Calculations with r2SCAN, performed in VASP for one candidate at a time, are used to find which of 10 films with (11-20) faces that contain phosphorus has an ionisation energy of 5.391 eV to within 0.060 eV. Prior to these calculations, all structures were relaxed with PBEsol. Values of the band gap from earlier calculations are listed below for all candidates.

\begin{tabular}{lrrr}
\hline
candidate & crystal structure & film & band gap (eV) \\
\hline
Al3In2P5(11-20) & R3m & 4.0 Å & 2.353 \\
Ga2In3As2P3(11-20) & R3m & 6.1 Å & 0.705 \\
RbTiPBr2(11-20) & P-6m2 & 8.4 Å & 0.293 \\
LiCrPBr(11-20) & P3m1 & 7.0 Å & 0.395 \\
CsKZn2P2(11-20) & – & 8 Å, Cs at the surface & 1.643 \\
B3PN2(11-20) & P3m1 & 5.5 Å & 1.351 \\
Al5As2P3(11-20) & R3m & 5.9 Å & 0.555 \\
Cd2PCl(11-20) & R3m & 8.6 Å & 1.340 \\
Al2AsP(11-20) & R3m & 9.9 Å & 1.147 \\
Al2PN(11-20) & R3m & 3.4 Å & 3.143 \\
\hline
\end{tabular}

Among films with (11-20) faces that contain phosphorus, a larger band gap has in earlier results mostly gone with a higher ionisation energy, and the selection is guided accordingly.

1. The first calculation, for RbTiPBr2(11-20), gives 4.464 eV.
2. This is too low, so a crystal with a larger band gap is taken next. The choice is Al2AsP(11-20), with a band gap of 1.147 eV, and it gives 5.771 eV.
3. A linear estimate from the last two results places the target near a band gap of 0.899 eV. The nearest remaining candidate is Ga2In3As2P3(11-20), with 0.705 eV, which yields 5.360 eV.

The search among the crystals is therefore complete, with this crystal meeting the target of 5.391 eV.